For PdPt5SiGe2 (Amm2), the lattice parameter c depends on the pressure. The search seeks a lattice parameter c of 6.507 Å, within 0.003 Å. The calculations use UPET with PET-OMAD-S. Calculations are available only at 0, 3, 6 and 9 GPa.

At 6 GPa, the first result is 6.515 Å. The result so far was too high. Since pressure usually shortens the lattice parameters, the next run used 9 GPa. It gave 6.502 Å. The search found no setting within the tolerance. The target of 6.507 Å falls between the results for 6 GPa and 9 GPa. No setting lies between these two. The best result is that for 9 GPa, 6.502 Å. A linear estimate puts the target at about 7.8 GPa.